### Mean nearest-neighbour distance of MoTeSe (P-3m1) versus biaxial strain in the (0001) plane: search for a target value

Target: a mean nearest-neighbour distance of 2.5583 Å for MoTeSe (P-3m1), within 0.0009 Å. The biaxial strain in the (0001) plane is varied, and each run is calculated with PET-OMAD-S+D3(BJ) in UPET 0.3.1. The available settings are limited to -3.6, -2.4, -1.2 and 0 %.

At 0 %, the first run yields 2.5712 Å.

The current value is too high, and stretching a crystal usually moves its atoms apart. The search therefore moves to -2.4 %, which yields 2.5581 Å. The result is within tolerance, which ends the search after two runs.